### On the pressure required for a given lattice parameter a of AlB3N4 (Pmm2)

For AlB3N4 (Pmm2), the pressure is sought at which the lattice parameter a equals 2.6340 Å within a tolerance of 0.0007 Å. The calculations are done with PBE+D3(BJ) in Quantum ESPRESSO 7.5. Runs are possible at 0, 1, 2, 3 and 4 GPa, and at no intermediate or other setting.

A first run is made at 0 GPa. It gives 2.6382 Å. With the value too high, the choice of the next setting follows from physics: pressure usually shortens the lattice parameters. The run at 2 GPa gives 2.6310 Å. A straight line through the last two runs reaches the target at about 1.2 GPa. The nearest available setting is 1 GPa, which gives 2.6344 Å. The target is reached at 1 GPa, where the result is 2.6344 Å. This required three runs.

For reference, all runs are collected in the following table in the sequence in which they were made.

| pressure (GPa) | a (Å) |
|---|---|
| 0 | 2.6382 |
| 2 | 2.6310 |
| 1 | 2.6344 |